For YAlSe3 (R32), the biaxial strain in the (0001) plane required to bring the mean nearest-neighbour distance to 2.645 Å, within 0.001 Å, was established by a series of MACE-MPA-0 calculations with MACE 0.3.16. The search is limited to the values -3, -2, -1 and 0 %, at which calculations can be performed.

A first run at 0 % gave 2.652 Å. The value obtained so far was too high. Since stretching a crystal usually moves its atoms apart, the search moved to -1 %, which gave 2.645 Å. This result agrees with the target within the tolerance, so that no further runs were required.